## Choosing the strain along [11-20] under uniaxial stress for ZnGeO3 (R3c) to reach a set density

This search looks for the strain along [11-20] under uniaxial stress that brings the density of ZnGeO3 (R3c) to 6.54 g/cm³, with a tolerance of 0.01 g/cm³, using r2SCAN calculations run in the unnamed plane-wave code. We were able to run the calculations at -2, -1, 0, +1 and +2 %, and at no other settings.

A first calculation at 0 % gives a value of 6.52 g/cm³. With the value too low, the choice of the next setting follows from the fact that stretching a crystal usually lowers its density. Accordingly, −2 % is tried next, and it yields 6.57 g/cm³. Drawing a straight line through the two most recent points gives roughly −0.8 % for the target. The closest setting we can use is −1 %, and it yields 6.54 g/cm³. This lies within the tolerance, which completes the search.